At which share of In replaced by Ga does InP (zinc blende) reach a Debye temperature of 323 K, within 5 K? Runs with PET-OMAD-S in UPET answer this. The grid of settings is fixed at 0, 25, 50, 75 and 100 %, so every run has to use one of these.

The first calculation, at 0 %, returns 291 K. Too low on the first run, which already used an extreme setting. The search can only continue on the opposite side. 25 % gives 303 K.

Drawing a line through the last two results gives about 67 %. At 75 % the result is 357 K. A straight line through the last two runs reaches the target near 44 %. Nearest available setting 50 % gives 325 K. This result is close enough to 323 K, and the search ends.